## Search over share of Se replaced by Te for a given lattice parameter a of PdSe2 (Pa-3)

The question is at which share of Se replaced by Te the lattice parameter a of PdSe2 (Pa-3) comes to 6.514 Å, within 0.020 Å. The runs use PBEsol in the unnamed plane-wave code. Runs are possible only at 0, 25, 50, 87.5 and 100 %.

At 50 %, the first run gives 6.358 Å.

Below the target. One point gives no direction. Second run at 87.5 %: 6.521 Å.

This is close enough. The search stops.

Interpolation between the runs puts exactly 6.514 Å at about 85.9 %.